**Locating a target volume per atom for Al2SbP (R3m) by varying the biaxial strain in the (0001) plane**

To find the biaxial strain in the (0001) plane that brings the volume per atom of Al2SbP (R3m) to 26.040 Å³ within 0.060 Å³, a series of PBE calculations was run in CP2K 2026.2. Calculations are, however, available only at -1.6, -0.8, 0, +0.8 and +1.6 %, so the answer must be drawn from these settings alone.

The first run, at 0 %, gives 25.397 Å³.

It is known that stretching a crystal usually gives it more volume. As the result obtained so far is too low, the search moves accordingly to +1.6 %, where the value is 26.028 Å³.

With the target met to within the tolerance, nothing further is required.